## A crystal with the target mean nearest-neighbour distance among crystals of space group R-3m that contain nitrogen

I looked for a crystal among 12 crystals of space group R-3m that contain nitrogen with a mean nearest-neighbour distance of 1.9032 Å, within 0.0200 Å, calculating the mean nearest-neighbour distance for one candidate at a time with LDA in CP2K. For all candidates, the mean atomic mass is known beforehand. The values are listed below.

| candidate | mean atomic mass (u) |
|---|---|
| B2PN | 16.7 |
| ZnSnN2 | 53.0 |
| Ti5C2N3 | 30.5 |
| Sc6InN7 | 34.5 |
| ScInN2 | 46.9 |
| AlBN2 | 16.5 |
| ZnGeN2 | 41.5 |
| BrN2O | 31.0 |
| YScAl2N4 | 30.5 |
| Sc4AlN5 | 27.7 |
| MgZn3C4N8 | 23.8 |
| ZnSiN2 | 30.4 |

In earlier results for crystals of space group R-3m that contain nitrogen, the ones whose mean atomic mass is higher mostly have a mean nearest-neighbour distance that is larger. This trend, which I apply only within crystals of space group R-3m that contain nitrogen, guided the choice. The mean nearest-neighbour distance of Sc4AlN5, the first candidate, is 2.1679 Å. Since the result exceeds the target, the next candidate has a lower mean atomic mass. I took AlBN2 (16.5 u) and obtained 1.8459 Å. From a linear estimate based on the last two results, the target corresponds to a mean atomic mass near 18.5 u. The closest remaining candidate is B2PN, with 16.7 u. Its result is 1.9044 Å. That is within the tolerance of the target, and I stopped the search at this crystal.